Which of 13 films with (001) faces has an ionisation energy of 4.9 eV, within 0.2 eV? The ionisation energy is calculated for one candidate at a time, with r2SCAN in GPAW. For each candidate, the band gap has already been calculated. These values are collected in the following table.

| candidate | crystal structure | film | band gap (eV) |
|---|---|---|---|
| MgSe(001) | rock salt | 13.6 Å | 2.511 |
| KHgS(001) | C2/m | 14.2 Å | 1.401 |
| AlN(001) | rock salt | 6.1 Å | 3.710 |
| SrSnTe2(001) | – | 13 Å, Sn at the surface | 0.940 |
| Al2Si2O7(001) | C2/c | 13.2 Å | 5.507 |
| InI(001) | Cmcm | 7.0 Å | 2.191 |
| YN(001) | rock salt | 14.6 Å | 0.592 |
| TiO2(001) | P2_1/c | 10.0 Å | 3.191 |
| HfTiO4(001) | C2/m | 6.5 Å | 3.749 |
| BaCl2(001) | Pnma | 4.7 Å | 6.287 |
| MgTiO3(001) | C2/m | 12.7 Å | 3.373 |
| GaAs(001) | Pa-3 | 3.5 Å | 1.956 |
| MgGeO2(001) | Pnma | 10.1 Å | 2.059 |

For films with (001) faces, earlier results indicate that a larger band gap mostly goes with a higher ionisation energy, and the choice of candidates is guided by this.

The search opens with YN(001). Its ionisation energy is 3.3 eV.

The result falls short of the target. The next candidate therefore has a larger band gap: InI(001) (2.191 eV), which gives 5.5 eV.

From the last two results, a linear estimate places the target near a band gap of 1.755 eV. GaAs(001), with 1.956 eV, is the nearest candidate left and gives 5.7 eV.

For GaAs(001), the value moved away from the target, contrary to the rule of thumb. Evidently the band gap does not decide the outcome alone, and the search goes on. Since the value lies above the target, SrSnTe2(001) follows, with its smaller band gap of 0.940 eV. It yields 5.0 eV.

This agrees with the target of 4.9 eV within the tolerance, which identifies the crystal sought after four runs.